The question here concerns AlGaO3 (R32): for what biaxial strain in the (11-20) plane is its minimum direct gap equal to 4.386 eV, within 0.010 eV? I address it with PBEsol, as implemented in VASP 6.6.1. Calculations are available only at the following settings: -3.6, -2.4, -1.2 and 0 %.

The run at 0 %, with which I began, gives 4.101 eV. I began at one end of the range of settings, and the result there was too low. All remaining candidates lie on the opposite side, so the second run uses −1.2 %. It gives 4.237 eV. The straight line through the previous two results meets the target near −2.5 %. I chose −2.4 % as the closest setting and obtained 4.330 eV. A straight line through the last two runs reaches the target at about −3.1 %. The nearest available setting is −3.6 %, and there I obtain 4.386 eV. That is close enough to 4.386 eV, and the search is complete.